Among 10 films that contain silicon, one with an ionisation energy of 5.3 eV within 0.1 eV is sought. LAK calculations in VASP treat one candidate at a time. All crystal structures are those relaxed with PBE before the present runs.

Earlier calculations give the band gap of each candidate, listed below.

```
candidate	crystal structure	film	band gap (eV)
Si2GeN4(010)	P2_1/m	7.5 Å	1.332
Mg2TiSiO6(0001)	–	9 Å, Si at the surface	4.014
SiGeO4(010)	Cmmm	6.2 Å	3.051
SiC(110)	zinc blende	20.1 Å, H-capped	2.373
Y2Si2SeO6(110)	–	11 Å, Se at the surface	4.365
MgSiO3(100)	C2/m	12.6 Å	5.306
Y2Si2O7(110)	–	11 Å, O at the surface	4.612
MgSiN2(11-20)	P3m1	9.3 Å	2.176
Si3N4(0001)	P6_3/m	7.3 Å	2.413
SiO2(100)	Pna2_1	5.1 Å	6.057
```

Within films that contain silicon, earlier data link a larger band gap with a higher ionisation energy in most cases. This guides the choice, and the rule is not applied beyond films that contain silicon.

SiO2(100) comes first and gives 8.8 eV. The result exceeds the target. Next is MgSiN2(11-20), whose band gap is smaller at 2.176 eV, and it gives 4.9 eV. Linear estimate: a band gap of about 2.574 eV. The nearest remaining candidate, Si3N4(0001) (2.413 eV), gives 6.0 eV. The next candidate, SiC(110), has a smaller band gap of 2.373 eV and gives 5.3 eV. This crystal is the one that was looked for. No further candidates are checked.